**A search among films with (11-20) faces for a crystal with a given ionisation energy**

We look for a crystal among 13 films with (11-20) faces whose ionisation energy is 6.022 eV, to within 0.100 eV. Each candidate is calculated separately with PBE0@PBE, using GPAW. The crystal structures had been relaxed with PBE before these calculations. For each candidate, the band gap is known from previous calculations, as listed here.

```
candidate	crystal structure	film	band gap (eV)
TaGaC2(11-20)	R3m	8.6 Å	2.0
Sr2ClF3(11-20)	R3m	6.3 Å	6.9
SrMg2N2(11-20)	P-3m1	3.6 Å	2.1
AlGa2As2P(11-20)	P3m1	8.0 Å	2.5
AlP(11-20)	wurtzite	7.8 Å	3.3
Zn3CdSe2S2(11-20)	P3m1	10.0 Å	3.3
CdHgS2(11-20)	R3m	6.3 Å	2.8
Li2NbBiO6(11-20)	R-3	10.5 Å	2.8
CdPbSeS(11-20)	R3m	10.6 Å	3.0
Al2GaAsP2(11-20)	P3m1	3.9 Å	3.5
LiBC(11-20)	P6_3/mmc	5.5 Å	2.0
Al3In2N5(11-20)	–	8 Å, In at the surface	2.4
GaInN2(11-20)	–	7 Å, Ga at the surface	2.4
```

Previous results for films with (11-20) faces suggest a rule we can use here: a larger band gap mostly comes with a higher ionisation energy. We pick candidates accordingly. For CdPbSeS(11-20), the first candidate, the ionisation energy is 6.149 eV. That is too high, so a crystal with a smaller band gap is next: CdHgS2(11-20), with a band gap of 2.8 eV. It gives 6.760 eV. Against expectation, the value for CdHgS2(11-20) moved away from the target. We keep in mind that the band gap is only a rough guide and carry on. Since we are above the target, we move to a smaller band gap. TaGaC2(11-20), at 2.0 eV, gives 5.045 eV. Linear estimate from the last two points: a band gap of about 2.5 eV. The closest remaining candidate is AlGa2As2P(11-20), at 2.5 eV, and it yields 5.991 eV. The search is complete: this is the crystal we were after, found after four runs.